**Determination of the biaxial strain in the (001) plane that gives BiI (C2/m) a specified volume per atom**

This memo describes a search for the biaxial strain in the (001) plane at which BiI (C2/m) has a volume per atom of 41.1 Å³, with a tolerance of 0.1 Å³. The calculations use PET-MAD-S 1.6+D3(BJ) in UPET 0.3.1. Only the following settings can be evaluated: 0, +1.5, +3 and +4.5 %.

The starting point is 0 %. The result there is 40.7 Å³.

With the result too low, the next setting is chosen on the side indicated by physics: stretching a crystal usually gives it more volume. The run at +3 % returns 42.3 Å³.

The target lies between the results at 0 % and +3 %, so the next run is made at +1.5 %, between the two. It gives 41.4 Å³.

Although the results for 0 % and +1.5 % enclose the target of 41.1 Å³, neither lies within the tolerance, and no setting between them is available. The closest result is 41.4 Å³, obtained with +1.5 %. A linear estimate puts the required setting at about +0.9 %.